Question: at what share of N replaced by C does the density of states near the Fermi level of CaN2 (I4/mmm) reach 0.436 states/eV per atom, within 0.005 states/eV per atom? I answered this with PBE calculations in VASP. The setting can only take the values 0, 6.25, 10 and 25 %.

A first run at 25 % yields 0.369 states/eV per atom.
Result of the first run is too low, and it was taken at the outermost setting. The search therefore continues on the only side left, with 6.25 %, giving 0.455 states/eV per atom.
A straight line through the last two runs hits the target at about 10.4 %. The nearest available setting is 10 %, which gives 0.437 states/eV per atom.
That is close enough to 0.436 states/eV per atom to be within the tolerance, so no further runs are needed.